### Among crystals that contain magnesium, a crystal with a given minimum direct gap

Among 10 crystals that contain magnesium, the aim is to find one with a minimum direct gap of 2.139 eV, within 0.080 eV, by calculating the minimum direct gap with PBEsol in GPAW for one candidate after another.

Earlier calculations provide the volume per atom for every candidate, as collected in the following table.

| candidate | volume per atom (Å³) |
|---|---|
| MgZnTeSe (Pmm2) | 27.229 |
| Mg2GeO4 (I-42d) | 12.158 |
| MgTiTa2O8 (P2) | 10.968 |
| MgAl2Se4 (I-42m) | 24.745 |
| Mg2SiO4 (Pnma) | 10.452 |
| Ca2MgS3 (P-3m1) | 20.684 |
| MgSeO4 (Cmcm) | 12.223 |
| CaMg2N2 (P-3m1) | 13.034 |
| Mg2Zn4Te3Se3 (P3m1) | 26.479 |
| Mg2PbS3 (P-3m1) | 20.053 |

Earlier results for crystals that contain magnesium show that those with a larger volume per atom mostly have a smaller minimum direct gap, which guides the choice among these candidates.

Calculated first, Mg2GeO4 gives 3.239 eV.

Next, because the value is too high, comes Mg2PbS3, whose volume per atom of 20.053 Å³ is larger. Its result is 1.775 eV.

The value falls short, so the choice falls on a smaller volume per atom: CaMg2N2 (13.034 Å³) yields 2.132 eV.

The crystal thus meets the target within the tolerance, and the search ended.